**Finding the pressure that sets the volume per atom of RbKAu2 (Heusler)**

We wish to know the pressure at which the volume per atom of RbKAu2 (Heusler) comes to 27.408 Å³, give or take 0.200 Å³. Calculations with PBEsol, carried out in VASP 6.6.1, will settle the question. The calculations can be carried out only at the following settings: 0, 1, 2, 3 and 4 GPa.

At 0 GPa the calculation gives 30.887 Å³. It is known that pressure lowers the volume per atom. With the present result too high, that points us towards 1 GPa, and the calculation there gives 29.368 Å³. From a linear estimate, about 2.3 GPa should hit the target. The closest available setting is 2 GPa, and its result is 28.214 Å³. A linear estimate from the last two runs puts the target at roughly 2.7 GPa. The nearest setting we can use is 3 GPa, and there the result is 27.273 Å³. We are within the tolerance, so the search is complete.

Collecting the runs together in the order in which they were made gives the following table.

| pressure (GPa) | volume per atom (Å³) |
|---|---|
| 0 | 30.887 |
| 1 | 29.368 |
| 2 | 28.214 |
| 3 | 27.273 |